We ask at which share of Te replaced by Se the lattice parameter a of BeCu2GeTe4 (I-4) reaches 5.4539 Å, within 0.0200 Å. PBEsol calculations in the unnamed code answer this. Calculations are available only at 0, 25, 50, 75 and 100 %.

We start at 0 %. This gives 5.8753 Å.

The search began at an end of the available settings. That result exceeds the target. The next candidate is 25 %, on the only side left. It yields 5.7744 Å.

Still short of the target. A run further on, at 50 %, yields 5.6738 Å.

This moves toward the target but falls short. At 75 %, further on, the result is 5.5666 Å.

The direction is right. The step was not large enough, so we continue to 100 %. It gives 5.4611 Å.

The tolerance is met, and the search ends here.